Strain along [110] under uniaxial stress required for a target maximum zone-centre phonon frequency without LO shift in KNbO3 (P4mm)

Calculations with r2SCAN in the unnamed plane-wave code are used to find the strain along [110] under uniaxial stress at which KNbO3 (P4mm) has a maximum zone-centre phonon frequency without LO shift of 626.4 cm⁻¹, within 1.0 cm⁻¹. Runs are possible only at the following settings: -2.25, -1.5, -0.75 and 0 %.

The initial calculation is performed at −1.5 % and yields 634.6 cm⁻¹.

A second run at −0.75 % is needed, because the first value is too high and one run gives no direction. It yields 626.1 cm⁻¹. With this, 626.4 cm⁻¹ is reached within the tolerance, and no further setting is tried.